Let's find a crystal among 10 crystals of space group R-3m whose bulk modulus is 135.93 GPa, within 6.00 GPa. We run SevenNet 0.13.0 with SevenNet-l3i5+D3(BJ) on one candidate at a time. Here is the mean nearest-neighbour distance for each candidate, known from earlier calculations:

```
candidate    mean nearest-neighbour distance (Å)
Bi8Se9                                    2.9264
Zn2AlIn3O8                                2.0194
Cs3RbO2                                   2.8157
NaAsSe2                                   2.7759
HfGe5N8                                   1.9445
BiSbTeSe2                                 2.9103
In2S3                                     2.5800
Zr3HfS8                                   2.5492
LiAsO2                                    2.1762
GeSn3Bi4O14                               2.0937
```

We can use a trend from earlier results: among crystals of space group R-3m, when the mean nearest-neighbour distance goes up, the bulk modulus mostly goes down. So when the bulk modulus should be lower, we pick a candidate whose mean nearest-neighbour distance is larger.

We begin with HfGe5N8. The calculation gives 205.92 GPa.

Too high. LiAsO2, whose mean nearest-neighbour distance is 2.1762 Å, is larger in mean nearest-neighbour distance and gives 136.51 GPa.

This result is close enough to 135.93 GPa, which makes it the crystal we were after.